# Searching among crystals of space group P3m1 for a given minimum direct gap

Among 10 crystals of space group P3m1, the aim is to find one whose minimum direct gap is 1.232 eV, within 0.030 eV. Each candidate is calculated in turn with TPSS using VASP. The crystal structures had been relaxed with PBE+D3(BJ) before these calculations.

For each candidate, the mean atomic mass is already known:

```
candidate	mean atomic mass (u)
SiSeS	46.4
ZrSeS	67.4
GaB3PN3	21.9
Ga3InSe2S2	68.3
AlB3PN3	16.6
Mo2Se3S	76.8
In2SeS	85.2
SnSeS	76.6
ScGaS3	42.2
Al4Se3S	47.1
```

Earlier results for crystals of space group P3m1 show that those with a higher mean atomic mass mostly have a smaller minimum direct gap. This guides the choice of the next candidate. For the first candidate, SnSeS, the result is 1.322 eV. Too high, so Mo2Se3S is tried next, with a higher mean atomic mass of 76.8 u. Its result is 1.227 eV. That matches the target of 1.232 eV, and the search stops with this crystal.